# Finding the pressure at which RuC3Br2O3 (C2/m) reaches a target volume per atom

For RuC3Br2O3 (C2/m), I determine with r2SCAN+D3(BJ) calculations in the unnamed code the pressure at which the volume per atom comes to 14.947 Å³ within 0.200 Å³. For this question I was limited to 0, 2, 4 and 8 GPa.

A first calculation at 0 GPa results in 19.289 Å³.

At this point my result was too high. It is known that pressure lowers the volume per atom, so the next setting I chose was 4 GPa, and it yielded 16.297 Å³.

The last step helped but did not go far enough. A run further on, at 8 GPa, yields 15.063 Å³.

This is close enough to 14.947 Å³ to meet the tolerance, and I stopped there.